The goal is a change in volume per atom of −2.1 %, within 0.1 %, among 9 point defects in crystals that contain hydrogen. Each candidate is calculated in turn, using PET-OMAD-S in UPET.

For each candidate, the distance to the site's neighbours from earlier calculations is as follows.

| candidate | crystal structure | defect | mean distance to neighbours (Å) |
|---|---|---|---|
| Na5H7Se4O18 | P-1 | S-doped, cell of 34 atoms | 1.37 |
| NaHO | Pbcm | Li-doped, cell of 24 atoms | 2.43 |
| ZnSiH6 | Imma | F-doped, cell of 32 atoms | 1.71 |
| CaNiGeH | P4/nmm | 25% Ga | 2.35 |
| LuH2 | fluorite | Y-doped, cell of 24 atoms | 2.20 |
| KH | rock salt | Na-doped, cell of 32 atoms | 2.65 |
| H4NF | P6_3mc | 12.5% O | 1.16 |
| LiH | rock salt | Na-doped, cell of 54 atoms | 2.14 |
| BaAlSiH | P3m1 | Sn-doped, +0.5% biaxial strain in the (0001) plane, cell of 36 atoms | 1.97 |

Among point defects in crystals that contain hydrogen, a larger distance to the site's neighbours has mostly gone with a smaller change in volume per atom in earlier results, and the search uses this as a guide.

We start with S-doped Na5H7Se4O18, which gives 5.7 %. Too high. Moving to a larger distance to the site's neighbours, we try Na-doped KH (2.65 Å) and get −2.1 %. This crystal is the one sought, so the search ends after two runs.